For LiGaO2 (P4/mmm), the strain along [100] under uniaxial stress giving a minimum direct gap of 1.08 eV, to within 0.01 eV, was sought through a series of calculations with PBEsol in Quantum ESPRESSO. The runs were restricted to the following settings: -3.6, -2.4, -1.2 and 0 %.

At -2.4 %, the starting point, the result was 1.12 eV.

The result exceeded the target, but one run alone did not indicate the direction. A second run at -1.2 % gave 1.16 eV.

A straight line through the last two runs reached the target at about -3.6 %. The nearest available setting, -3.6 %, gave 1.07 eV.

With this value inside the tolerance, the search was complete after three runs.

The table below gives every run described above, in the order of execution.

| strain (%) | minimum direct gap (eV) |
|---|---|
| -2.4 | 1.12 |
| -1.2 | 1.16 |
| -3.6 | 1.07 |